# The net spin moment per atom of crystals of space group F-43m: a search for a target value

Among 8 crystals of space group F-43m, which one has a net spin moment per atom of 0.211 μB, within 0.030 μB? To answer this, we calculate the net spin moment per atom with PBE in Quantum ESPRESSO, one candidate after another. Before these calculations, all structures were relaxed with PBEsol.

For each candidate, the density of states near the Fermi level has already been calculated. We collect these values here.

```
candidate  DOS within 0.2 eV of the Fermi level (states/eV per atom)
TiCo4W                                                           1.6
MnNiPtGe                                                         0.6
TiPt4Mo                                                          1.0
MnNiRuGe                                                         0.7
MnNiAuGe                                                         0.6
ZnNiAuRh                                                         1.0
CoNiCuRu                                                         1.2
MnCoNiGe                                                         0.9
```

Among crystals of space group F-43m, a higher density of states near the Fermi level mostly goes with a smaller net spin moment per atom. We use this to guide the search.

The search starts with MnNiRuGe, which gives 1.059 μB. This is too high. The next candidate should have a higher density of states near the Fermi level. We take CoNiCuRu, with a density of states near the Fermi level of 1.2 states/eV per atom. It gives 0.970 μB. The value is too high. A higher density of states near the Fermi level is called for, so TiCo4W comes next (1.6 states/eV per atom). The result is 0.195 μB. With 0.195 μB for TiCo4W, the target is met. The search is finished after three runs.